Locating a prescribed band gap within crystals of space group Imm2

The aim is to find, among 12 crystals of space group Imm2, one with a band gap of 3.49 eV, within 0.10 eV. Candidates are calculated one after the other with HSEsol in VASP. Structural relaxation was done in advance, with PBE.

The following table gives the mean atomic mass of each candidate, known before the search.

| candidate | mean atomic mass (u) |
|---|---|
| Si2Ge3Sn | 65.5 |
| Al5SbAs3P | 51.2 |
| Rb2SnI4Br2 | 106.3 |
| AlB2N3 | 15.1 |
| YScInN3 | 48.5 |
| TiSi2SnO8 | 29.2 |
| Al2InAs3 | 65.6 |
| BaTiSnPbO6 | 60.7 |
| ZrTiPb2O6 | 64.9 |
| HfSiGeSnO8 | 43.8 |
| SrAl2SnO6 | 35.6 |
| Cu3I2Br | 87.4 |

The choice of the next candidate follows a trend from earlier results for crystals of space group Imm2: where the mean atomic mass is higher, the band gap is mostly smaller.

1. For SrAl2SnO6, the first candidate, the band gap is 2.71 eV.
2. Since the value is below the target, the search moves to a lower mean atomic mass. AlB2N3, at 15.1 u, yields 4.26 eV.
3. By a linear estimate, the target corresponds to a mean atomic mass of about 25.3 u. Among the remaining crystals, TiSi2SnO8 at 29.2 u is closest. It gives 3.50 eV.

With this result inside the tolerance, the crystal is identified and the search is complete after three runs.